At which biaxial strain in the (100) plane does the maximum zone-centre phonon frequency without LO shift of AlGaInSb3 (Imm2) come to 317.41 cm⁻¹, within 0.70 cm⁻¹? We answered this with PBEsol calculations in the unnamed code. Only -2, -1, 0, +1 and +2 % are available as settings for the runs.

Starting at 0 %, we obtain 314.40 cm⁻¹. This is too low. To find the direction, we made a second run at +2 %, which gives 306.05 cm⁻¹. From a straight line through the last two results, the target lies at about -0.7 %. At -1 %, the closest setting, the value is 317.75 cm⁻¹. This meets the target within the tolerance. The search required three runs.